The task is to find the thickness of a film with (10-10) faces at which the band gap of TiSiC2 (P6_3mc) reaches 0.51 eV, within 0.01 eV, using PBEsol calculations in VASP 6.6.1. The available settings were limited to 5.6, 8.4, 11.2 and 14 Å.

Starting at 8.4 Å, the calculation gives 0.63 eV. Since the value is above the target and a single run gives no direction, a second run follows at 5.6 Å, giving 0.98 eV. The wrong direction was taken, so 14 Å, on the other side, is tried next. It yields 0.51 eV. Here the target of 0.51 eV is met within the tolerance, after three runs in total.